Out of 9 crystals that contain lead, which one has a minimum direct gap of 1.28 eV (within 0.08 eV)? To find out, we calculated the minimum direct gap for the candidates one after the other, using r2SCAN+rVV10 in VASP. The structures we used were relaxed beforehand with a different method, rev-vdW-DF2. Here is the mean atomic mass of each candidate, which is known before the search starts.

| candidate | mean atomic mass (u) |
|---|---|
| Sn3PbO4 (Cm) | 78.42 |
| InPb2PO6 (Pmm2) | 65.62 |
| SnPb4TeSe4 (R3m) | 139.10 |
| GePbPBr (Pmn2_1) | 97.68 |
| ScNbPb2O6 (Pmm2) | 64.83 |
| HgPbSeS (R3m) | 129.71 |
| SnPbO2 (Pmn2_1) | 89.48 |
| GePbO2 (Pc) | 77.96 |
| Pb2TeSe (P4/nmm) | 155.24 |

Among crystals that contain lead, earlier results show that a smaller minimum direct gap is mostly found where the mean atomic mass is higher. This guided our choice.

1. First we calculated InPb2PO6: 1.72 eV.
2. This is too high, so next we tried a crystal with a higher mean atomic mass: Sn3PbO4, whose mean atomic mass is 78.42 u. It gives 1.73 eV.
3. With Sn3PbO4 the value moved the wrong way, even though the rule of thumb said otherwise. The mean atomic mass alone does not settle it, so we went on. We are above the target, which points to a higher mean atomic mass. The next candidate is GePbPBr, with a mean atomic mass of 97.68 u, and it gives 1.27 eV.

Since this is within the tolerance of the target, we can stop here.